This part of the report searches for the pressure that gives Sr2TiSnO6 (P4/mmm) a mean nearest-neighbour distance of 2.126 Å, within 0.002 Å, based on calculations with PET-OMAD-S in UPET 0.3.1. Only the settings 0, 3, 6 and 9 GPa were available for the runs.

Starting at 6 GPa, the calculation returns 2.103 Å. Physics gives a clear hint here: pressure usually brings the atoms closer together. With the value too low, the next setting to try was 3 GPa, and it produced 2.115 Å. A linear estimate from the last two runs puts the target near 0.3 GPa, so I chose the nearest available setting, 0 GPa, where the result is 2.127 Å. This is close enough to the target of 2.126 Å, so the search ended after three runs.